We searched 11 crystals of three elements for a crystal whose mean nearest-neighbour distance equals 2.76 Å to within 0.02 Å, calculating one candidate at a time with PET-OMat-S in UPET.

For all candidates, the mean atomic mass had been determined previously. The values are listed below.

| candidate | structure | mean atomic mass (u) |
|---|---|---|
| Mg2SbBr | R-3m | 62.57 |
| AlNi2Cu | P3m1 | 51.98 |
| LiSbTe2 | R3m | 95.97 |
| FeCo2Pd2 | R3m | 77.31 |
| V2SiGe | Pmmm | 50.65 |
| TlIr2Ge2 | P-3m1 | 146.82 |
| Cs2SnCl6 | Fm-3m | 66.36 |
| GdAgGe | P-62m | 112.58 |
| NiAgSn8 | C222 | 111.62 |
| Ti3SiN2 | Amm2 | 33.28 |
| Sc3InN | Pm-3m | 52.74 |

Earlier results for crystals of three elements showed that those with a higher mean atomic mass mostly had a larger mean nearest-neighbour distance. This guided the choice of candidates.

Starting with AlNi2Cu, we obtained 2.44 Å. As the last result was too low, the search moved to a higher mean atomic mass and took NiAgSn8 (111.62 u), giving 2.75 Å. This crystal met the requirement, and the search ended after two runs.